Target: a minimum optical phonon frequency of 234.90 cm⁻¹ ± 0.70 cm⁻¹ for WSi2 (I4/mmm). The setting varied is shear strain between [100] and [001], and each run is an optB88-vdW calculation in CP2K 2026.2. The available settings are limited to 0, +1.8, +3.6 and +5.4 %.

The search begins at 0 %, which yields 241.79 cm⁻¹.

The first run used a setting at one end of the available range, and its value was too high. Only settings on one side therefore remain, and the next is +3.6 %, which gives 234.93 cm⁻¹. That lies close enough to 234.90 cm⁻¹, and the search stops after two runs.